For MnFe2Ni9 (Cmmm), the pressure is to be found at which the volume per atom comes to 11.089 Å³, with a tolerance of 0.020 Å³. The runs are done with MACE-MPA-0 in MACE 0.3.16. Runs may be carried out at 0, 3, 6 and 9 GPa, and at no other settings.

A starting run at 0 GPa yields 11.250 Å³. Because pressure lowers the volume per atom, a value that is too high indicates on which side the next setting should lie. The setting 6 GPa was taken and yielded 10.944 Å³. From a straight line through the last two results, the target is expected near 3.2 GPa. The run is made at 3 GPa and gives 11.090 Å³. Since the tolerance is satisfied, the search stops at this point, after three runs.